For SiGeN2O (P2_1), the biaxial strain in the (100) plane is changed until the density is 3.600 g/cm³, within 0.010 g/cm³. All runs are done with PBE in VASP. Only the values -2, -1, 0, +1 and +2 % can be sampled in the calculations.

The search begins at 0 %, which gives 3.644 g/cm³. The last value was too high. It is known that stretching a crystal usually lowers its density. This points to +1 % as the next setting. The run gave 3.593 g/cm³. This is within the tolerance of the target. The search ends here.